The task is to find the strain along [100] under uniaxial stress at which Ti2NbWO8 (Immm) has a mean nearest-neighbour distance of 1.9639 Å, to within 0.0004 Å. The calculations use LDA in VASP 6.6.1. The runs were limited to 0, +1.5, +3 and +4.5 %, and any answer has to be chosen from among these settings.

At 0 %, the starting point, the result is 1.9605 Å. Because stretching a crystal usually moves its atoms apart, a result that is too low tells us which side to search on. The next run uses +1.5 % and gives 1.9637 Å. Since this lies within the tolerance, the search is finished.